Problem: at which biaxial strain in the (0001) plane does the density of ZnTe (wurtzite) reach 5.70 g/cm³, within 0.01 g/cm³? Calculations with r2SCAN in VASP answer this. The set of settings for which results can be obtained is limited to -1.2, 0, +1.2 and +2.4 %.

First run: 0 %, result 5.61 g/cm³. The value so far is too low. Since stretching a crystal usually lowers its density, the next run uses -1.2 %. It gives 5.70 g/cm³. The tolerance is met, so no further run is needed.